## Search over biaxial strain in the (001) plane for a target strain normal to the plane of AuO2 (Fmmm)

The aim was to find the biaxial strain in the (001) plane at which the strain normal to the plane of AuO2 (Fmmm) reached -2.7 %, within 0.3 %. This was determined by calculations with rev-vdW-DF2 in VASP 6.6.1. Runs were possible only at the following settings: -3, -1.5, +1.5 and +3 %.

A first calculation was carried out at +1.5 % and gave -1.4 %. The current value was too high, and because a crystal that is stretched in a plane usually gets thinner across it, the search turned to the side this implied. At +3 % the result was -2.8 %.

The value was within the tolerance, so the search concluded after two runs. From interpolation between the results, the value of -2.7 % itself would be obtained at roughly +2.89 %.